Finding the biaxial strain in the (001) plane that gives TaWMo (Fmm2) its wanted Fermi velocity

The aim is to find the biaxial strain in the (001) plane at which TaWMo (Fmm2) attains a Fermi velocity of 7.766 ×10⁵ m/s, to within 0.030 ×10⁵ m/s. Calculations with LDA in VASP 6.6.1 provide the answer. Runs are available at -1.6, -0.8, 0, +0.8 and +1.6 % and at no other settings.

The search starts at 0 %, where the result is 8.142 ×10⁵ m/s. The value lies above the target. One run alone does not reveal the direction, so we try +1.6 % next and obtain 7.778 ×10⁵ m/s. This is within the tolerance of the target value, so the search ends.